Here's the question. At what pressure does the density of YSn3 (Fm-3m) reach 7.30 g/cm³, within 0.02 g/cm³? We answer it with PBEsol calculations in GPAW. The choices are 0, 1, 2 and 3 GPa. Those are the only settings we can run.

At 0 GPa, the result is 6.97 g/cm³. That's our starting point. Right now we are too low. Here is the physics: pressure raises the density. That points to 1 GPa. The result is 7.08 g/cm³. A linear estimate from the last two runs says about 3.0 GPa. Closest available is 3 GPa. It gives 7.30 g/cm³. That is close enough to 7.30 g/cm³. The search is done after three runs.